The aim is to find, among 9 crystals of the CsCl type, a crystal whose formation energy is -0.601 eV/atom to within 0.040 eV/atom. Candidates were calculated one after another using revPBE in SIESTA 5.4.2. Earlier calculations provide the volume per atom for every candidate, as given in the following table.

```
candidate  volume per atom (Å³)
ZrCu                      17.73
YCu                       21.11
ZrIr                      18.11
NaBr                      27.44
FeNi                      12.03
ReW                       15.79
YHg                       25.15
WMo                       16.15
LiAg                      16.73
```

Within crystals of the CsCl type, the volume per atom and the formation energy have mostly moved in opposite directions in earlier results, those with a larger volume per atom having a lower formation energy. The next candidate is chosen accordingly.

For ReW, the first candidate, the calculated formation energy is 0.085 eV/atom. To lower the result, a candidate with a larger volume per atom is needed. YCu, at 21.11 Å³, gives -0.198 eV/atom. As the result exceeds the target, the search moves to a larger volume per atom. The next candidate, YHg (25.15 Å³), yields -0.846 eV/atom. With three runs completed, the search is closed without a result. The wanted crystal is expected to have a volume per atom somewhere between 21.11 Å³ and 25.15 Å³, according to the results and the rule followed throughout, and no untried candidate meets this condition. The closest value was -0.846 eV/atom, found for YHg.